The formation energy of crystals that contain hafnium and the search for a target value

The aim is to find which of 11 crystals that contain hafnium has a formation energy of -3.0449 eV/atom, within 0.1000 eV/atom. The formation energy is calculated for one candidate at a time, with LDA in SIESTA 5.4.2. The mean nearest-neighbour distance of each candidate is known from earlier calculations. The following table lists these values.

```
candidate    structure  mean nearest-neighbour distance (Å)
HfTeSe            P3m1                                2.708
HfWO4               Pc                                2.023
Hf2TiWC4          C2/m                                2.186
ZrHfNbMoO8          P2                                2.008
HfTa2O6         I4/mmm                                2.131
HfTiCN             R3m                                2.171
Hf4TiNbN6         P3m1                                2.195
HfTa              R-3m                                2.994
Hf3Ti3Al2Ni       Amm2                                2.628
ZrHf2TiS8         P2/m                                2.473
HfSnSO            P3m1                                2.458
```

Among crystals that contain hafnium, a larger mean nearest-neighbour distance mostly goes with a higher formation energy, as earlier results show. The search uses this to choose the next candidate.

Beginning with Hf2TiWC4, the calculated formation energy is -0.8278 eV/atom. The result is above the target. The next candidate, ZrHfNbMoO8, has a smaller mean nearest-neighbour distance of 2.008 Å and gives -3.2079 eV/atom. A straight line through the last two points indicates a mean nearest-neighbour distance of about 2.020 Å, and HfWO4, whose mean nearest-neighbour distance of 2.023 Å is the nearest among the rest, returns -3.0363 eV/atom. This crystal is therefore the one that was sought.